The pressure at which the density of Pd2TeSe (P-6m2) reaches 7.403 g/cm³, within 0.010 g/cm³, is determined from PET-MAD-S 1.6 calculations performed with UPET. The search was confined to the discrete settings 0, 1, 2 and 3 GPa.

The first run, at 0 GPa, gives 7.129 g/cm³.

The current value was too low. Given that pressure raises the density, a run at 2 GPa was carried out, and 7.313 g/cm³ was found.

Linear estimation based on the last two runs gives a setting of about 3.0 GPa. The run at 3 GPa, the closest available, results in 7.399 g/cm³.

The target of 7.403 g/cm³ is thus met within the tolerance, and no further runs were required.